Here it is shown how one of 9 crystals of space group P-3m1 can be found with a maximum zone-centre phonon frequency without LO shift within 6 cm⁻¹ of 257 cm⁻¹. Each calculation is made with PBE+D3(BJ) in VASP and covers a single candidate. Earlier calculations have provided the bulk modulus of all candidates. They are collected in the following table.

```
candidate,bulk modulus (GPa)
PtIrO4,80.06
GaInTeSe,27.47
ReTeS,55.44
TiSnSe4,38.03
HfSnS4,38.00
In2SeS,28.49
GaInSe2,28.14
In2Se2S,33.53
Sc2Zn2S5,56.11
```

Earlier results for crystals of space group P-3m1 show that those with a higher bulk modulus mostly have a higher maximum zone-centre phonon frequency without LO shift. This is used to guide the choice of the next candidate.

To begin with, the maximum zone-centre phonon frequency without LO shift of HfSnS4 is calculated. It is 356 cm⁻¹.

The value is too high. The next candidate is therefore GaInTeSe, whose bulk modulus of 27.47 GPa is lower, and 248 cm⁻¹ is found for it.

If a straight line is drawn through the last two results, the target is expected at a bulk modulus of about 28.35 GPa. The closest candidate left is In2SeS (28.49 GPa), for which 274 cm⁻¹ is obtained.

This result is too high, so a crystal with a lower bulk modulus is chosen next: GaInSe2, whose bulk modulus is 28.14 GPa. It gives 264 cm⁻¹.

Here a search is seen to end without a result. The guiding rule and the values obtained so far suggest that the wanted bulk modulus lies between 27.47 GPa and 28.14 GPa. However, no remaining candidate has a bulk modulus in this window, so no further run is made. The closest value, 264 cm⁻¹, belongs to GaInSe2.